**Worked example: searching crystals of space group Pna2_1 for a given band gap**

Suppose a band gap of 4.60 eV is required, within 0.20 eV. Which of 9 crystals of space group Pna2_1 provides it? We calculate candidates one at a time, using GPAW with r2SCAN.

Here are the candidates together with their formation energy, taken from earlier calculations.

| candidate | formation energy (eV/atom) |
|---|---|
| WMoC | -0.127 |
| LiGaSe2 | -1.056 |
| ZnP2 | -0.337 |
| AlAgO2 | -2.071 |
| LiInSe2 | -1.047 |
| ZnCl2 | -1.380 |
| LiAlSe2 | -1.263 |
| MgCl2 | -2.063 |
| TiWC | -0.549 |

Since earlier results for crystals of space group Pna2_1 show that a higher formation energy mostly comes with a smaller band gap, the formation energy serves as a guide. Starting with WMoC, the calculation gives a band gap of 0.00 eV. Too low, then. Next is ZnCl2, whose formation energy of -1.380 eV/atom is lower, and it yields 4.70 eV. With this crystal the search ends after two runs.